Among 10 crystals of the CsCl type, a Fermi velocity of 5.4 ×10⁵ m/s, within 0.3 ×10⁵ m/s, is sought. Each candidate is calculated in turn with WC in Elk 10.4.9. Geometries come from a prior relaxation with PBE. Each candidate is listed with its known mean atomic mass:

| candidate | mean atomic mass (u) |
|---|---|
| TiFe | 51.9 |
| TiCo | 53.4 |
| SnBi | 163.8 |
| LiAu | 102.0 |
| InTe | 121.2 |
| VFe | 53.4 |
| InCu | 89.2 |
| GaCo | 64.3 |
| SrCd | 100.0 |
| AlRu | 64.0 |

Within crystals of the CsCl type, earlier results show mean atomic mass and Fermi velocity mostly rising together, a higher mean atomic mass with a higher Fermi velocity. This guides the search.

First candidate: TiCo. Its Fermi velocity comes out as 3.2 ×10⁵ m/s.

The value falls short of the target, so the next candidate has a higher mean atomic mass. AlRu, at 64.0 u, gives 5.4 ×10⁵ m/s.

That is close enough to the target, and this crystal is the one looked for.